**Pressure required for a given volume per atom of HfNbNi2 (P4/mmm)**

The target is a volume per atom of 14.197 Å³ ± 0.040 Å³ for HfNbNi2 (P4/mmm). The pressure is varied, and each setting is evaluated with PBEsol in Quantum ESPRESSO. No settings other than 0, 3, 6 and 9 GPa are accessible in the calculations.

The first run, at 9 GPa, gave 14.086 Å³. It is known that pressure lowers the volume per atom. Because the current value is too low, 3 GPa was chosen next, and it yielded 14.482 Å³. From a straight line through the last two points, the target is expected at approximately 7.3 GPa, so the nearest available setting, 6 GPa, was used next, giving 14.277 Å³. It was found that 14.197 Å³ falls between the results for 6 GPa and 9 GPa, which are neighbouring settings, while neither result is within the tolerance. The search was therefore ended without a match. 6 GPa is the closest, at 14.277 Å³. A linear estimate places the target at about 7.3 GPa.